### The mean nearest-neighbour distance of MgZn3O4 (P3m1) as a function of biaxial strain in the (0001) plane, and where it hits the target

This search concerns MgZn3O4 (P3m1): which biaxial strain in the (0001) plane gives a mean nearest-neighbour distance of 1.9586 Å, within 0.0010 Å? Each run is an r2SCAN calculation in VASP. Only the settings -2, -1, 0, +1 and +2 % are available, so the search is limited to these values.

Run one is at 0 %. It gives 1.9726 Å.

So far the result is too high. We know that stretching a crystal usually moves its atoms apart, so the next run uses -1 %. It gives 1.9655 Å.

The linear estimate from the last two runs puts the target near -2.0 %. We run at -2 %, the closest setting available, and get 1.9588 Å.

This is within the tolerance, so the search ends here.